Crystals of four elements with a prescribed effective electron mass

The question is which of 16 crystals of four elements has an effective electron mass of 1.225 mₑ, within 0.050 mₑ. The effective electron mass is calculated with PBEsol in VASP, one candidate at a time.

The following table gives, for each candidate, the minimum direct gap obtained in earlier calculations.

<table>
<tr><th>candidate</th><th>minimum direct gap (eV)</th></tr>
<tr><td>Ba2ZrTiO6 (Pmm2)</td><td>2.682</td></tr>
<tr><td>Zr2AuIrSn2 (R3m)</td><td>1.425</td></tr>
<tr><td>ScSnSe2I (I-4m2)</td><td>0.537</td></tr>
<tr><td>K2Na2Cl2O (I4/mmm)</td><td>1.171</td></tr>
<tr><td>K2NbSbO6 (P4/mmm)</td><td>1.325</td></tr>
<tr><td>Ga8SbAs6P (Pmm2)</td><td>0.311</td></tr>
<tr><td>BaLi4Se2I2 (P4/mmm)</td><td>1.354</td></tr>
<tr><td>Al3CuAs2Se2 (P-4m2)</td><td>0.927</td></tr>
<tr><td>Mg5TeSeS3 (R3m)</td><td>1.113</td></tr>
<tr><td>MgZnPbSe3 (P3m1)</td><td>1.400</td></tr>
<tr><td>Li5PS4Cl2 (Amm2)</td><td>2.714</td></tr>
<tr><td>LiNbZnO4 (P4_122)</td><td>3.004</td></tr>
<tr><td>MgZnHF3 (Cmcm)</td><td>5.161</td></tr>
<tr><td>GaInBi2O6 (R3)</td><td>1.626</td></tr>
<tr><td>LaYNb2O8 (P2)</td><td>3.595</td></tr>
<tr><td>MgCd3Te2Se2 (P3m1)</td><td>0.479</td></tr>
</table>

In crystals of four elements, as earlier results show, the effective electron mass mostly rises with the minimum direct gap, being larger where the minimum direct gap is larger, and the choice follows this. The search starts with GaInBi2O6, which gives 0.447 mₑ. This result is too low, so a crystal with a larger minimum direct gap is taken next: LaYNb2O8, with a minimum direct gap of 3.595 eV. It gives 1.786 mₑ. A linear estimate from the last two results places the target near a minimum direct gap of 2.770 eV. The closest remaining candidate is Li5PS4Cl2 (2.714 eV), which gives 1.223 mₑ. This is the crystal in question, and no further candidates need be examined.